To find a crystal among 9 crystals that contain caesium with a bulk modulus of 37.67 GPa (within 2.00 GPa), I calculated candidates one at a time using MACE-MPA-0 in MACE.

Here is the mean nearest-neighbour distance for each candidate, taken from earlier calculations:

\begin{tabular}{lrr}
\hline
candidate & structure & mean nearest-neighbour distance (Å) \\
\hline
Cs2LiGaI6 & P4/mmm & 3.1010 \\
CsKFe4As4 & Cmmm & 2.5715 \\
Cs6I4O & R-3c & 3.2803 \\
CsTiSeO & Pmm2 & 2.3644 \\
Cs4GePb3Br12 & Im-3m & 3.1738 \\
Cs8TeSeS2 & C2/m & 3.6056 \\
Cs2AlAuI6 & P4/mmm & 3.0920 \\
CsBa2AsCl2 & P-6m2 & 3.3756 \\
CsCrS2 & R-3m & 2.6945 \\
\hline
\end{tabular}

To pick the next candidate, it helps that earlier results for crystals that contain caesium show the bulk modulus mostly falling as the mean nearest-neighbour distance rises: a larger mean nearest-neighbour distance tends to mean a lower bulk modulus. Starting with Cs8TeSeS2, the result is 15.96 GPa. Too low. Moving to a smaller mean nearest-neighbour distance, the next candidate is Cs2AlAuI6 at 3.0920 Å, giving 18.48 GPa. With the last result too low, CsCrS2 follows (mean nearest-neighbour distance 2.6945 Å, which is smaller), and it gives 50.31 GPa. Unfortunately the search came up empty. What I have so far, combined with the rule used to pick candidates, says the wanted mean nearest-neighbour distance lies between 2.6945 Å and 3.0920 Å. None of the untried candidates falls in that range. Closest was CsCrS2, at 50.31 GPa.